**Searching among crystals that contain rhenium for a chosen density of states near the Fermi level**

The task is to find, among 11 crystals that contain rhenium, one with a density of states near the Fermi level of 0.491 states/eV per atom, give or take 0.030 states/eV per atom. Candidates are calculated one by one with PBE in GPAW. What we do know beforehand is the mean atomic mass of every candidate, as follows.

| candidate | structure | mean atomic mass (u) |
|---|---|---|
| MgReAs2 | R3m | 90.1 |
| LuRe2SiC | Cmcm | 117.5 |
| ReMoO6 | P4/mmm | 47.3 |
| TiRe | Cmmm | 117.0 |
| RuRe | R-3m | 143.6 |
| RhRe | P4/mmm | 144.6 |
| TaReMo2P4 | Pmm2 | 85.4 |
| Ba2HfReO6 | P4/mmm | 73.5 |
| AgRe | Cmmm | 147.0 |
| ReMoP2 | P-3m1 | 86.0 |
| NbReSi | P-62m | 102.4 |

Earlier results for crystals that contain rhenium show that those with a higher mean atomic mass mostly have a higher density of states near the Fermi level as well, which helps to guide the choice. Beginning with Ba2HfReO6, we obtain a density of states near the Fermi level of 0.269 states/eV per atom. That is too low, so the next candidate should have a higher mean atomic mass: NbReSi, with 102.4 u. It gives 0.699 states/eV per atom. A linear estimate from the two latest results places the target at about 88.4 u in mean atomic mass. MgReAs2, at 90.1 u, is the closest remaining candidate, giving 0.950 states/eV per atom. Here the rule of thumb fails: the value for MgReAs2 moves away from the target, so the mean atomic mass cannot be all that matters. The search carries on. To bring the value down, the next choice has a lower mean atomic mass: TaReMo2P4, at 85.4 u, giving 0.380 states/eV per atom. The result falls short, pointing to a crystal with a higher mean atomic mass. We take ReMoP2, at 86.0 u, and obtain 0.485 states/eV per atom. This crystal is the one the search set out to find.